We look for a crystal among 9 crystals that contain phosphorus with a minimum direct gap of 1.793 eV, to within 0.200 eV. Each candidate is calculated separately, using PBEsol+D3 in SIESTA.

The following table gives the mean nearest-neighbour distance for each candidate, as obtained in earlier calculations.

| candidate | structure | mean nearest-neighbour distance (Å) |
|---|---|---|
| Al3AsP2 | Imm2 | 2.3808 |
| Ga5Sb4P | I-4 | 2.5052 |
| Al2InP3 | P3m1 | 2.3900 |
| BPO4 | I-4 | 1.4837 |
| SiBPN4 | R3 | 1.5029 |
| GaIn2P3 | I-4m2 | 2.4601 |
| Ga2InP3 | P6_3mc | 2.3898 |
| Ga6Sb2As3P | Pmm2 | 2.4870 |
| BP | zinc blende | 1.9651 |

For crystals that contain phosphorus, earlier results suggest that the minimum direct gap is mostly smaller when the mean nearest-neighbour distance is larger. The choice of candidates follows this trend.

The search begins with Ga6Sb2As3P, whose minimum direct gap is 0.280 eV.

The result is below the target. We move to a crystal with a smaller mean nearest-neighbour distance, Al3AsP2 at 2.3808 Å, and obtain 1.455 eV.

Since the value is too low, we pick BP, whose mean nearest-neighbour distance is smaller at 1.9651 Å. The calculation gives 3.400 eV.

At this point the search has run out of useful candidates. Based on what we have computed and on the rule we followed, the wanted crystal should have its mean nearest-neighbour distance somewhere between 1.9651 Å and 2.3808 Å. None of the remaining candidates does. The closest we came was Al3AsP2, with 1.455 eV.